**Finding the pressure at which Sr2HfNbO6 (P4/mmm) reaches a target mean nearest-neighbour distance**

Which pressure gives Sr2HfNbO6 (P4/mmm) a mean nearest-neighbour distance of 2.1693 Å, allowing 0.0020 Å? The answer comes from calculations with r2SCAN, run in VASP 6.6.1. Runs can only be done at 0, 3, 6 and 9 GPa. Nothing in between is available.

At 0 GPa, the first calculation yields 2.1974 Å.

The value so far is too high. Since pressure usually brings the atoms closer together, the next run moves to 3 GPa, which gives 2.1859 Å.

From a linear estimate through the last two points, the target lies near 7.3 GPa. The closest available setting, 6 GPa, yields 2.1753 Å.

A straight line through the two latest runs crosses the target at about 7.7 GPa. The run at 9 GPa, nearest to this, gives 2.1653 Å.

Settings 6 GPa and 9 GPa are neighbours, and their results enclose 2.1693 Å. Both miss the tolerance. The best available choice is 9 GPa, giving 2.1653 Å, while a straight line between the two results crosses the target at about 7.8 GPa.